Suppose we need the density of In2SeS (R3m) to be 5.012 g/cm³, to within 0.007 g/cm³. At which biaxial strain in the (0001) plane does that happen? Calculations with PBE+D3(BJ) in VASP can tell us. You cannot pick any value you like here. Runs are possible at -0.75, 0, +0.75 and +1.5 %, and at no other settings.

At 0 %, the first run comes out at 5.094 g/cm³.

So far the value is too high. Since stretching a crystal usually lowers its density, the next setting should lie on the side this points to, so we try +0.75 %. It gives 5.051 g/cm³.

Next, we draw a straight line through the last two points. It meets the target near +1.43 %, so we run at +1.5 %, the closest setting, and get 5.010 g/cm³.

We are now within the tolerance, which ends the search after three runs.